## Screening point defects in crystals that contain germanium by gap between filled and empty levels

This search goes through 8 point defects in crystals that contain germanium to find one with a gap between filled and empty levels of 1.268 eV within 0.050 eV. Candidates are calculated one by one using r2SCAN+D3(BJ)-ATM in the unnamed plane-wave code. Earlier calculations give the distance to the site's neighbours for each of the candidates, as listed below.

<table>
<tr><th>candidate</th><th>crystal structure</th><th>defect</th><th>mean distance to neighbours (Å)</th></tr>
<tr><td>ZnCu2GeS4</td><td>Pmn2_1</td><td>Ga-doped, cell of 32 atoms</td><td>2.2728</td></tr>
<tr><td>Ga4GeSb2Se</td><td>I-42m</td><td>Sn-doped, cell of 40 atoms</td><td>2.5781</td></tr>
<tr><td>CdCu2GeS4</td><td>Pmn2_1</td><td>Br-doped, cell of 32 atoms</td><td>2.6501</td></tr>
<tr><td>Si3GeO8</td><td>Cmmm</td><td>N-doped, cell of 48 atoms</td><td>1.8414</td></tr>
<tr><td>Li2CdGeSe4</td><td>I-42m</td><td>In-doped, cell of 40 atoms</td><td>2.6367</td></tr>
<tr><td>Sc2Ge2O7</td><td>C2/m</td><td>In-doped, cell of 33 atoms</td><td>2.0073</td></tr>
<tr><td>GeSnO4</td><td>Cmmm</td><td>V-doped, cell of 24 atoms</td><td>1.9428</td></tr>
<tr><td>GeBiTe3</td><td>P-31m</td><td>P-doped, cell of 30 atoms</td><td>2.3043</td></tr>
</table>

Within point defects in crystals that contain germanium, earlier results link the two properties. Crystals with a larger distance to the site's neighbours mostly have a smaller gap between filled and empty levels, and we pick the next candidate with this in mind.

The search begins with In-doped Sc2Ge2O7. Its gap between filled and empty levels is 1.171 eV.

To bring the result up, we choose V-doped GeSnO4, whose distance to the site's neighbours of 1.9428 Å is smaller. Its result is 1.238 eV.

This is the crystal we were looking for, so the search stops here.